This search goes through 15 crystals that contain vanadium to find one with a density of 5.88 g/cm³, within 0.10 g/cm³. The density is calculated with PBEsol in GPAW, one candidate at a time.

To guide the choice, the table below gives the known mean atomic mass for every candidate.

```
candidate            mean atomic mass (u)
V3Si4As2 (C222)                     46.11
TiV4Si3 (I4/mcm)                    41.99
VMnSi2 (P2_1)                       40.51
VSbTe4 (Pmn2_1)                    113.85
V2Ga (I4/mmm)                       57.20
TiVSiC (R3m)                        34.73
V2Ni (antifluorite)                 53.53
VSe (NiAs type)                     64.96
Rb4VGaF12 (P-3m1)                   38.36
VMoSe4 (Pc)                         77.13
V6GePb (P-6m2)                      73.19
BiVO4 (P4/mmm)                      53.99
TaVN2 (P3m1)                        64.98
TaVCdO6 (P-1)                       48.92
VCu2Ge (P4/mmm)                     62.67
```

What do earlier results for crystals that contain vanadium tell us? Mostly, a higher mean atomic mass goes together with a higher density, and we will let this guide the choice. First on the list is VMnSi2, which gives a density of 5.56 g/cm³. This is too low, so a crystal with a higher mean atomic mass is taken next: TiV4Si3, with 41.99 u. It gives 5.32 g/cm³. This time the rule of thumb did not hold: TiV4Si3 took us further from the target. Clearly the mean atomic mass is not the only factor, so we go on. Because the result is too low, we choose TaVCdO6, whose mean atomic mass of 48.92 u is higher. Its result is 6.48 g/cm³. A straight line through the last two results puts the target at a mean atomic mass of about 45.34 u. Among the crystals left, V3Si4As2 comes nearest (46.11 u), and it gives 5.82 g/cm³. That value is close enough to the target of 5.88 g/cm³, and this crystal is the one the search was after. It took four runs.